## Matching a required mean nearest-neighbour distance among crystals that contain sulfur

One at a time, candidates from 16 crystals that contain sulfur are calculated with optB88-vdW in CP2K until one shows a mean nearest-neighbour distance of 2.0866 Å, within 0.0200 Å.

The search can draw on the mean atomic mass of each candidate, already known and given in the table below.

```
candidate    structure  mean atomic mass (u)
AlCu2BS4           I-4                    37
HfSeS           P2_1/m                    97
Na3PS4           I-43m                    29
PdGeS3            C2/m                    55
VS             WC type                    42
V2NiS4            C2/m                    41
WMoTeS3           P3m1                    84
Rb4SeS          P4/mmm                    75
HfSnS4           P-3m1                    71
PtSn2Se3S3          Cm                    85
ZrHf2S6          P-3m1                    71
Hf2Sn2Se3S5         Cm                    83
TaPtS4            P2/m                    84
SnS               Pnma                    75
Sn5Se7S3          P3m1                    83
GeSnSeS3          P3m1                    61
```

For crystals that contain sulfur, previous results indicate that the mean nearest-neighbour distance is mostly larger where the mean atomic mass is higher. The search uses this to select candidates.

For HfSnS4, the first candidate, the calculated mean nearest-neighbour distance is 2.5867 Å.

The result is too high. The next candidate therefore has a lower mean atomic mass: AlCu2BS4, at 37 u, which gives 2.0892 Å.

With this result the search is complete after two runs, and this crystal is the one sought.